Goal: which of 10 crystals that contain sulfur has a maximum zone-centre phonon frequency without LO shift of 231.7 cm⁻¹, within 30.0 cm⁻¹? Maximum zone-centre phonon frequency without LO shift calculated one candidate at a time, with PET-OMat-S in UPET 0.3.1.

The table lists the volume per atom for each candidate. These values come from earlier calculations.

\begin{tabular}{lr}
\hline
candidate & volume per atom (Å³) \\
\hline
Hg4Se3S (P3m1) & 29.9 \\
Mg5Se2S3 (R3m) & 24.6 \\
GaCuSeS (P3m1) & 21.3 \\
NaAgH2S2 (Pccm) & 20.7 \\
Zn2Cd3SeS4 (R3m) & 24.4 \\
Mg2Zn4SeS5 (P3m1) & 21.7 \\
MgPb2SeS2 (Imm2) & 25.2 \\
KBS2 (R3m) & 20.4 \\
Co2GeSeS2 (P2\_1) & 14.7 \\
HgPbTeS (P3m1) & 35.9 \\
\hline
\end{tabular}

For crystals that contain sulfur, a larger volume per atom mostly goes with a lower maximum zone-centre phonon frequency without LO shift. That is from earlier results. We use it to pick the next candidate.

First candidate: Mg5Se2S3. Maximum zone-centre phonon frequency without LO shift: 388.4 cm⁻¹.

Over target, so larger volume per atom next. Candidate Hg4Se3S, volume per atom 29.9 Å³. Result: 227.8 cm⁻¹.

So this crystal meets the target of 231.7 cm⁻¹. Search finished after two runs.